Lattice parameter c of Sr2ZrPbO6 (P4/mmm) as a function of pressure

Target: a lattice parameter c of 8.3488 Å (tolerance 0.0040 Å) for Sr2ZrPbO6 (P4/mmm), adjusted through the pressure. Method: MACE-MPA-0+D3(BJ), MACE. Within this data set, the setting takes the values 0, 1.5, 3 and 4.5 GPa only.

Starting at 4.5 GPa, the calculation gives 8.3213 Å. Because pressure usually shortens the lattice parameters and the present value is too low, setting 1.5 GPa was taken next. It gave 8.3778 Å. Drawing a straight line through the last two points places the target at about 3.0 GPa. The run at 3 GPa, the nearest available setting, gives 8.3488 Å. This value lies within the tolerance of the target, and the search stops here.